Searching crystals that contain calcium for a given formation energy

Goal: find, among 10 crystals that contain calcium, a crystal with a formation energy of −0.3355 eV/atom, within 0.0800 eV/atom. We run SevenNet-0 in SevenNet 0.13.0 on one candidate at a time. Earlier calculations give us the volume per atom for each candidate, listed here:

```json
[
  {"candidate": "SrCaMn2Bi4", "structure": "P4mm", "volume per atom (Å³)": 29.008},
  {"candidate": "Ca2RuSnO6", "structure": "I4/m", "volume per atom (Å³)": 12.521},
  {"candidate": "CaZn2O3", "structure": "I4/mmm", "volume per atom (Å³)": 11.524},
  {"candidate": "CaMnIrP2", "structure": "I-4m2", "volume per atom (Å³)": 15.392},
  {"candidate": "K2CaH4", "structure": "I4/mmm", "volume per atom (Å³)": 19.775},
  {"candidate": "CaRhO3", "structure": "Cmcm", "volume per atom (Å³)": 11.509},
  {"candidate": "Ca3GeN", "structure": "Pm-3m", "volume per atom (Å³)": 22.566},
  {"candidate": "SrCaNb2O6", "structure": "I-42m", "volume per atom (Å³)": 13.152},
  {"candidate": "SrCaZrRuO6", "structure": "Pmmm", "volume per atom (Å³)": 13.508},
  {"candidate": "Ca3GeO", "structure": "Imma", "volume per atom (Å³)": 21.382}
]
```

Looking at earlier results for crystals that contain calcium, we see that a larger volume per atom usually comes with a higher formation energy. That tells us where to look.

We start with CaRhO3, and its formation energy comes out at −1.7173 eV/atom. Since the result is below the target, we pick Ca3GeO with its larger volume per atom of 21.382 Å³. That gives −1.5971 eV/atom. Too low. Next is SrCaMn2Bi4, whose volume per atom is larger at 29.008 Å³, and it gives −0.2799 eV/atom. That's within the tolerance of the target, so we have found our crystal.